## Finding the biaxial strain in its plane that gives Nb2PdS6 (single layer) a chosen film height

We look for the biaxial strain in its plane that brings the film height of Nb2PdS6 (single layer) to 3.681 Å, with a tolerance of 0.009 Å, using MACE-MPA-0 calculations in MACE 0.3.16. Calculations can only be run at the following settings: -2, -1, 0, +1 and +2 %.

At −1 %, the first calculation gives 3.727 Å.

The result is above the target. To find which way to go, we make a second run at 0 %, which gives 3.683 Å.

The target of 3.681 Å is met within the tolerance, and the search ends here.